Using WC in SIESTA 5.4.2, we calculate the formation energy of 15 crystals that contain zirconium one at a time until one reaches -2.510 eV/atom, within 0.100 eV/atom.

Earlier calculations give the mean nearest-neighbour distance of each candidate:

```
candidate	structure	mean nearest-neighbour distance (Å)
Sr2ZrSnO6	P4/mmm	2.2142
ZrTiPb2O6	I4mm	2.0751
ZrRuTe	half-Heusler	2.7250
ZrTaSiN	R3m	2.3157
ZrHfTi2S8	P2	2.3857
Zr2HfTiO8	P-42m	1.9948
Ba2ZrTiO6	P4mm	2.1385
Sr2ZrHfO6	Amm2	2.1799
ZrNiSi2	P4/mmm	2.6970
Ba2ZrTe4	I4/mmm	2.9736
Zr2Nb2VN5	R3m	2.1892
ZrNbB4	P6/mmm	2.0341
ZrHfTi4N6	Cm	2.1068
ZrHf2NbN4	I-4m2	2.2254
BaZr2PbO6	P4/mmm	2.2505
```

Earlier results for crystals that contain zirconium show that those with a larger mean nearest-neighbour distance mostly have a higher formation energy. We use this to guide the choice.

We start with ZrHf2NbN4, whose formation energy comes out at -1.987 eV/atom. Since the value lies above the target, we move to a smaller mean nearest-neighbour distance and take ZrTiPb2O6, at 2.0751 Å. It yields -2.553 eV/atom. This crystal meets the requirement, and we end the search.